Finding the pressure that gives Ba2ZrTiO6 (P4/mmm) a chosen band gap

Our goal: tune the pressure until the band gap of Ba2ZrTiO6 (P4/mmm) comes to 2.42 eV, to within 0.01 eV. Each run is a PBE calculation done in GPAW. The list of possible settings is short: 0, 4, 8 and 16 GPa. Nothing outside that list can be run.

At 0 GPa, our first calculation comes out at 2.22 eV.

Starting at the edge of the available settings gave a value below what we want. Nothing lies past that edge, so the search can only continue inward, with 4 GPa. That run gives 2.28 eV.

If we draw a straight line through the last two points, it hits the target near 13.3 GPa. So we run at 16 GPa, the closest available setting, and get 2.42 eV.

This is close enough to 2.42 eV, and we can stop after three runs.